To find a crystal among 11 films that contain aluminium whose electron affinity equals 2.308 eV within 0.070 eV, we calculated the electron affinity candidate by candidate using PBE in SIESTA 5.4.2. Structural relaxation had been carried out separately with LDA before the properties were computed.

Earlier calculations provide the band gap for each candidate, and these values are collected in the following table.

```
candidate          crystal structure   film  band gap (eV)
ScAlN2(10-10)                   R-3m  3.5 Å            1.8
Sc2AlIn3N6(010)                 C2/m  9.5 Å            0.7
Al3BAs4(11-20)                   R3m  7.7 Å            0.9
AlInSbAs(11-20)                 P3m1  4.3 Å            1.6
Al4InSbAs4(010)                 Imm2  4.1 Å            1.5
Ga3AlAs4(010)                     Cm  7.9 Å            1.5
ScZnAlO4(11-20)                  R3m  4.8 Å            3.1
ScAlO3(11-20)                    R3c  5.0 Å            4.1
AlGa4As3P2(11-20)                R3m  7.8 Å            1.1
GaAlSb2(11-20)                   R3m  4.3 Å            1.3
AlIn4As2P3(11-20)                R3m  6.2 Å            0.5
```

The choice of candidates was guided by earlier results for films that contain aluminium, in which a larger band gap mostly goes together with a smaller electron affinity.

1. For the first candidate, AlGa4As3P2(11-20), we obtain an electron affinity of 3.995 eV.
2. The value exceeds the target, and we therefore selected ScZnAlO4(11-20), whose band gap of 3.1 eV is larger. Its calculation gives 2.386 eV.
3. As the value lies above the target, the search continued with ScAlO3(11-20), which has a larger band gap of 4.1 eV and gives 2.344 eV.

This crystal is therefore the one sought, and the search ended after three runs.